The target is a lattice parameter a of 5.75 Å for C (diamond), within 0.10 Å. We calculate with PBE in GPAW to locate the share of C replaced by Ge that gives it. Runs are available at 0, 12.5, 50, 75 and 100 % and at no other setting.

The search begins at 75 %, which gives 5.20 Å. Too low so far. Lacking a direction from a single run, we calculate at 100 % and obtain 5.77 Å. This falls inside the tolerance, and no further run is needed. Between the runs, the value would reach exactly 5.75 Å at about 99.1 %.